We want to find the pressure at which Cd3TeC (Pmmm) has a mean nearest-neighbour distance of 2.394 Å, within 0.002 Å. The runs are done with PBE, using GPAW. It is worth stating the constraint explicitly: the only settings available for runs are 0, 1, 2 and 4 GPa.

The first run, at 1 GPa, gives 2.425 Å. The value so far is too high. Since pressure usually brings the atoms closer together, the next setting should lie on the side this indicates, and so we take 4 GPa, which gives 2.394 Å. With this the target of 2.394 Å is reached within the tolerance, and the search ends after two runs.